Goal for CsKHfF6 (P3m1): find the biaxial strain in the (0001) plane at which its in-plane stress reaches 0.50 GPa, within 0.10 GPa. We calculate this with PBEsol in VASP 6.6.1. The available settings are limited to -2.4, -1.2, +1.2 and +2.4 %, and the answer must be sought among these.

Starting point −2.4 %, result −1.24 GPa. The value so far is too low. Since more stretching needs more tensile stress, the next run uses −1.2 %, which gives −0.59 GPa. The linear estimate says about +0.8 %. We ran the nearest available setting, +1.2 %, and got 0.55 GPa. That meets the target: +1.2 % gives 0.55 GPa, after three runs.